**Screening crystals that contain cadmium for a target Debye temperature**

Which of 13 crystals that contain cadmium has a Debye temperature of 423.5 K, within 5.0 K? To find out, we calculate the Debye temperature of one candidate after another with PET-OMat-S in UPET. For all candidates, the mean atomic mass is known in advance. The values are as follows.

```json
[
  {"candidate": "CdHgSeS", "structure": "Ima2", "mean atomic mass (u)": 106},
  {"candidate": "CdPbP2", "structure": "I-42d", "mean atomic mass (u)": 95},
  {"candidate": "YMgCdAu", "structure": "F-43m", "mean atomic mass (u)": 106},
  {"candidate": "Mg4CdSe3S2", "structure": "I-4m2", "mean atomic mass (u)": 51},
  {"candidate": "ZnCd5Se4S2", "structure": "P3m1", "mean atomic mass (u)": 84},
  {"candidate": "Cd5Te2Se2S", "structure": "Cm", "mean atomic mass (u)": 101},
  {"candidate": "Zn3CdSe4", "structure": "P-4m2", "mean atomic mass (u)": 78},
  {"candidate": "MnCdSe2", "structure": "Cm", "mean atomic mass (u)": 81},
  {"candidate": "ZnCdNi4O8", "structure": "I-4", "mean atomic mass (u)": 39},
  {"candidate": "CdHg5S6", "structure": "C2", "mean atomic mass (u)": 109},
  {"candidate": "Li2CdGeTe4", "structure": "I-42m", "mean atomic mass (u)": 89},
  {"candidate": "Cd5TeSeS3", "structure": "R3m", "mean atomic mass (u)": 86},
  {"candidate": "CrCdTe2", "structure": "R3m", "mean atomic mass (u)": 105}
]
```

Since earlier results for crystals that contain cadmium show that a higher mean atomic mass mostly goes with a lower Debye temperature, the mean atomic mass serves as a guide in this search. We start with Cd5TeSeS3, which gives 192.3 K. This is too low, so a crystal with a lower mean atomic mass is next: ZnCdNi4O8, whose mean atomic mass is 39 u. It gives 425.2 K. This crystal therefore meets the requirement, which completes the search.